Candidates: 9 crystals of four elements. The mean nearest-neighbour distance of each is calculated in turn with MACE-MPA-0+D3(BJ) in MACE 0.3.16 until one reaches 1.975 Å within 0.020 Å.

Known mean atomic mass for all candidates:

| candidate | structure | mean atomic mass (u) |
|---|---|---|
| ZrHfBr6Cl2 | P1 | 82.00 |
| Li2TaSbO6 | R3 | 41.26 |
| SrMgTi2O6 | Fm-3m | 30.37 |
| LiNb2AgO6 | R3 | 39.66 |
| Ga5InTe5Se | Cm | 98.37 |
| Sr2ZrHfO6 | Fm-3m | 54.09 |
| GaIn2Sb2As | Cm | 102.97 |
| YGaPbO4 | I4mm | 61.40 |
| BaBiBrO2 | I4mm | 91.64 |

Within crystals of four elements, earlier results link a higher mean atomic mass to a larger mean nearest-neighbour distance in most cases. The selection relies on this.

1. Starting with GaIn2Sb2As, the calculated mean nearest-neighbour distance is 2.596 Å.
2. To bring the value down, a crystal with a lower mean atomic mass is taken: LiNb2AgO6, at 39.66 u. Its result is 1.976 Å.

The target of 1.975 Å is met by this crystal, and the search stops here.